This search looked for an effective electron mass of 0.287 mₑ, within 0.020 mₑ, among 8 crystals that contain mercury. The effective electron mass was computed candidate by candidate with PBE in VASP 6.6.1.

The table below records the band gap of each candidate, taken from earlier calculations.

| candidate | structure | band gap (eV) |
|---|---|---|
| AlInHgTe2Se2 | C2 | 0.8 |
| Mg4HgTe5 | Imm2 | 1.3 |
| TiHgN2 | P3m1 | 1.1 |
| Mg2Hg2TeSe3 | Cm | 0.3 |
| Zn2Hg2SnS5 | Imm2 | 0.8 |
| Mg2Hg3SeS4 | R3m | 0.4 |
| Ca2CdHgS4 | P3m1 | 0.9 |
| ZnHg2S3 | C2 | 1.6 |

Among crystals that contain mercury, a larger band gap had mostly gone with a larger effective electron mass in earlier results. The search used this as a guide, within crystals that contain mercury only.

1. The search began with AlInHgTe2Se2, which gave 0.120 mₑ.
2. The result lay below the target. The next candidate, Mg4HgTe5, had a larger band gap (1.3 eV) and gave 0.155 mₑ.
3. Since the value fell short of the target, ZnHg2S3 was chosen for its larger band gap of 1.6 eV. Its result was 0.466 mₑ.

The search ended without a match. Based on the results so far and the rule that guided the search, the wanted crystal was expected to have a band gap between 1.3 eV and 1.6 eV, but no untried candidate fell in that range. The closest result was that of Mg4HgTe5, at 0.155 mₑ.